## In-plane stress of InN (wurtzite) as a function of biaxial strain in the (0001) plane, and where it meets the target

We want to know at which biaxial strain in the (0001) plane the in-plane stress of InN (wurtzite) comes to 3.115 GPa, give or take 0.700 GPa. The calculations were done with PBE+D4 in CP2K 2026.2. I should say that runs are possible at -3, -1.5, +1.5 and +3 % and at nothing in between.

I started at -1.5 %, which gave -3.758 GPa. Up to now the value is too low. It is known that more stretching needs more tensile stress. Following that, the search moves on to +1.5 %, where the result is 3.422 GPa. This result is close enough to 3.115 GPa, so no further runs are needed. The search took two runs in total.